We want to find the share of Cl replaced by Br at which RbCl (rock salt) has an entropy at 298 K of 51.28 J/(K·mol of atoms), give or take 0.30 J/(K·mol of atoms). The runs use PBEsol in Quantum ESPRESSO 7.5. You can choose from 0, 25, 50, 75 and 100 %. Other settings cannot be run.

Running at 100 % first, we obtain 54.09 J/(K·mol of atoms).

With the first run at the end of the range already too high, every remaining candidate lies on one side. The workflow picks 50 % and obtains 51.37 J/(K·mol of atoms). This meets the target within the tolerance. The search took two runs in total.